# Selecting from crystals that contain cadmium by elastic constant C11

The question here is which of 11 crystals that contain cadmium has an elastic constant C11 of 95.74 GPa, within 1.00 GPa. The elastic constant C11 was calculated with PET-OMAD-S in UPET 0.3.1, for one candidate at a time. Earlier calculations give the mean nearest-neighbour distance of every candidate. These values are collected in the table below.

| candidate | mean nearest-neighbour distance (Å) |
|---|---|
| Cd4Te2SeS (R3m) | 2.6530 |
| Zn2Cd2TeSe3 (R3m) | 2.5129 |
| Li2InCd (F-43m) | 2.8807 |
| BaCd2Sb2 (P-3m1) | 2.9922 |
| ZnCdTe2 (P-4m2) | 2.6871 |
| Cd3HgS4 (P-43m) | 2.5257 |
| ZrCdO3 (R-3) | 2.0806 |
| BeCd3TeSe3 (P3m1) | 2.5030 |
| CdSnAsP (R3m) | 2.5612 |
| TiCdP2 (R3m) | 2.3770 |
| Zn2Cd (P6/mmm) | 2.6773 |

Earlier results for crystals that contain cadmium show that those with a larger mean nearest-neighbour distance mostly have a lower elastic constant C11. We use this to guide the choice of candidates. For the first candidate, ZrCdO3, the calculation yields an elastic constant C11 of 257.91 GPa. This is above the target, so we turned to ZnCdTe2, whose mean nearest-neighbour distance of 2.6871 Å is larger. Its result is 70.81 GPa. Fitting a straight line to the last two results gives a mean nearest-neighbour distance of about 2.6063 Å for the target. The next candidate is CdSnAsP (2.5612 Å), the nearest one remaining, which gives 77.04 GPa. This is below the target, so we turned to BeCd3TeSe3, whose mean nearest-neighbour distance of 2.5030 Å is smaller. Its result is 72.32 GPa. The result for BeCd3TeSe3 moved away from the target, against the rule of thumb, so the mean nearest-neighbour distance is not all that matters here. The search continues nonetheless. Since the result is too low, we moved to a smaller mean nearest-neighbour distance and calculated TiCdP2 (2.3770 Å), obtaining 95.71 GPa. This crystal is the one we were looking for, and the search ends here.